Density of ZrN (rock salt) as a function of share of Zr replaced by In: locating a target value

This section determines, by MACE-MPA-0 calculations in MACE, the share of Zr replaced by In that brings the density of ZrN (rock salt) to 8.23 g/cm³ with a tolerance of 0.06 g/cm³. Runs may be carried out at 0, 33.3, 66.7 and 100 %, and at no other settings.

At 33.3 %, the starting point, the result is 7.50 g/cm³. That is too low, but which way to go is not yet known from one run. A trial at 100 % gives 8.27 g/cm³. That lies within tolerance of the target of 8.23 g/cm³, and the search stops after two runs.